**Finding the biaxial strain in the (0001) plane that gives NaLiNb2O6 (R3) the density I want**

The aim is to locate the biaxial strain in the (0001) plane for which the density of NaLiNb2O6 (R3) comes to 4.298 g/cm³ within 0.010 g/cm³, using PET-MAD-S 1.6 in UPET. We can run the calculation at 0, +1.2, +2.4 and +3.6 % and at no other setting.

Starting at 0 %, the calculation yields 4.542 g/cm³. Because stretching a crystal usually lowers its density, a result that is too high points toward +2.4 %. Running that setting gives 4.383 g/cm³. A straight line through the last two runs reaches the target at about +3.7 %. The nearest available setting is +3.6 %, which gives 4.302 g/cm³. That falls within the tolerance, so no further runs are needed.

To keep track of everything, I have put all the runs in one table, in the order they were done.

```
strain (%)  density (g/cm³)
0                     4.542
2.4                   4.383
3.6                   4.302
```